A crystal with the target minimum optical phonon frequency among crystals that contain antimony

Among 9 crystals that contain antimony, I searched for one with a minimum optical phonon frequency of 49 cm⁻¹, to within 1 cm⁻¹, calculating candidates one by one with LDA in VASP.

Below is the bulk modulus of each candidate, taken from earlier calculations.

<table>
<tr><th>candidate</th><th>bulk modulus (GPa)</th></tr>
<tr><td>GaIn3SbP3 (R3m)</td><td>66</td></tr>
<tr><td>Al3Sb2As (I-4m2)</td><td>61</td></tr>
<tr><td>InAlSb2 (P-4m2)</td><td>51</td></tr>
<tr><td>Al4Sb2AsP (I-4)</td><td>68</td></tr>
<tr><td>Al3SbAsP (Imm2)</td><td>72</td></tr>
<tr><td>CuSbBr4 (P2/m)</td><td>35</td></tr>
<tr><td>IrSbS (Pmn2_1)</td><td>158</td></tr>
<tr><td>GaIn2Sb3 (Imm2)</td><td>49</td></tr>
<tr><td>GaIn2Sb3 (I-4m2)</td><td>49</td></tr>
</table>

In earlier results for crystals that contain antimony, the bulk modulus and the minimum optical phonon frequency mostly rise together, with a higher bulk modulus usually meaning a higher minimum optical phonon frequency. This guides my choice. For GaIn3SbP3, the first candidate, I get 54 cm⁻¹. The result is too high. Next is Al3Sb2As, whose bulk modulus is lower at 61 GPa, and it gives 60 cm⁻¹. Al3Sb2As did not behave as the rule of thumb predicts and moved the value away from the target. I conclude that the bulk modulus is not everything and continue. To bring the value down I go to a lower bulk modulus: GaIn2Sb3 (Imm2) at 49 GPa gives 42 cm⁻¹. Drawing a straight line through the two most recent results, the target corresponds to a bulk modulus of roughly 54 GPa. Of the candidates left, InAlSb2 (51 GPa) is nearest, and its result is 48 cm⁻¹. This is the crystal I was looking for.